The aim is to find the biaxial strain in the (100) plane at which Ta3VO10 (Amm2) has a mean nearest-neighbour distance of 1.824 Å, to within 0.001 Å. I use PET-MAD-S 1.6 in UPET. Runs are available at 0, +0.75, +1.5 and +2.25 % and at no other settings.

I start at 0 % and obtain 1.818 Å.

So far the result is too low. Because stretching a crystal usually moves its atoms apart, the next run used +0.75 %. It gives 1.821 Å.

Drawing a straight line through the last two results puts the target near +1.50 %. At +1.5 %, the nearest setting, I obtain 1.824 Å.

This meets the target within the tolerance, which ends the search after three runs.